Selection of crystals of space group Pmmm that contain silicon by density of states near the Fermi level

The search seeks, among 12 crystals of space group Pmmm that contain silicon, one with a density of states near the Fermi level of 0.395 states/eV per atom to within 0.008 states/eV per atom, calculating each candidate in turn with LAK in VASP. All structures are those obtained by prior relaxation with r2SCAN. For each candidate the mean atomic mass is known beforehand:

| candidate | mean atomic mass (u) |
|---|---|
| HfTi3Si4 | 54.3 |
| ZrHfSi2 | 81.5 |
| Ti3NbSi4 | 43.6 |
| Ta3Si5 | 85.4 |
| HfTi2MoSi4 | 60.3 |
| ZrNbSi2 | 60.1 |
| ZrTa3Si4 | 93.3 |
| HfTi2VSi4 | 54.7 |
| ZrTaSi2 | 82.1 |
| Ta3NbSi4 | 93.5 |
| ZrTi3Si4 | 43.4 |
| ZrHfTi2Si4 | 59.7 |

For crystals of space group Pmmm that contain silicon, earlier results indicate that the density of states near the Fermi level mostly falls as the mean atomic mass rises: a higher mean atomic mass usually means a lower density of states near the Fermi level. This informs the selection.

1. The first candidate, ZrTa3Si4, gives a density of states near the Fermi level of 0.324 states/eV per atom.
2. To raise the result, ZrHfSi2, with a lower mean atomic mass of 81.5 u, is calculated next: 0.390 states/eV per atom.

This crystal meets the criterion, and the search concludes after two runs.